# A target mean nearest-neighbour distance among crystals that contain indium

This section looks for a crystal among 10 crystals that contain indium whose mean nearest-neighbour distance is 1.90 Å, give or take 0.03 Å. Candidates are calculated one by one with MACE-MPA-0+D3(BJ) in MACE 0.3.16.

Below we list the mean atomic mass, which is already available for all candidates.

\begin{tabular}{lr}
\hline
candidate & mean atomic mass (u) \\
\hline
MgZn2GaInO6 (Pm) & 39.6 \\
GaIn3Se2S2 (P3m1) & 79.5 \\
In4Sb3As (Cm) & 112.4 \\
GaInO3 (R3c) & 46.5 \\
In8SiGeO16 (P-1) & 49.0 \\
Al5In3O12 (P1) & 33.6 \\
Sc2InCu3O6 (C2/m) & 40.9 \\
AlGa2InSbP3 (Pm) & 62.0 \\
Ga3InAs3P (Pm) & 72.5 \\
Zn2Al2GaInO8 (C2/m) & 35.5 \\
\hline
\end{tabular}

The choice is guided by earlier results for crystals that contain indium: those whose mean atomic mass is higher mostly have a mean nearest-neighbour distance that is larger. The search opens with AlGa2InSbP3, and its mean nearest-neighbour distance is 2.42 Å. Since the result is above the target, the next candidate should have a lower mean atomic mass. We pick Al5In3O12 (33.6 u), which gives 1.92 Å. That settles it: this is the crystal the search set out to find.